Finding the pressure that gives CdGeO3 (R-3c) a chosen minimum optical phonon frequency

The target is a minimum optical phonon frequency of 79.19 cm⁻¹ for CdGeO3 (R-3c), with a tolerance of 2.00 cm⁻¹. Runs with PBEsol in VASP are made at different values of the pressure until it is met. The accessible settings are limited to 0, 5, 10 and 20 GPa.

The first setting tried is 0 GPa. It gives 57.70 cm⁻¹. The opening run, at an outermost setting, returned a value below the target. All remaining candidates lie on one side of it. The search continues with 5 GPa, which gives 78.86 cm⁻¹. This result is within the tolerance. No further run is needed.